Which of 13 crystals of space group Pm-3m that contain boron has a transverse speed of sound of 6.7 km/s, within 0.2 km/s? To find out, I calculated the transverse speed of sound with PBEsol in VASP 6.6.1 for one candidate after another. The mean atomic mass of each candidate was already known. I list it below.

```
candidate,mean atomic mass (u)
MgNi3B,42.2
Ti4BN3,30.5
CeRh3B,91.9
Ti3AlB,36.3
CaB6,15.0
KB6,14.9
Sc3InB,52.1
YAg3B,84.7
SrB6,21.8
NdB6,29.9
CeIr3B,145.5
Hf3PbB,150.7
YRh3B,81.7
```

For crystals of space group Pm-3m that contain boron, the earlier data suggest a pattern: the mean atomic mass and the transverse speed of sound mostly move in opposite directions. So when I needed a lower transverse speed of sound, I looked at candidates with a higher mean atomic mass.

1. For the first candidate, CaB6, I obtained 5.8 km/s.
2. That is too low, so I moved to a crystal with a lower mean atomic mass: KB6, at 14.9 u. It gave 6.6 km/s.

That matches the target of 6.7 km/s within the tolerance, which makes this crystal the one sought. The search took two runs.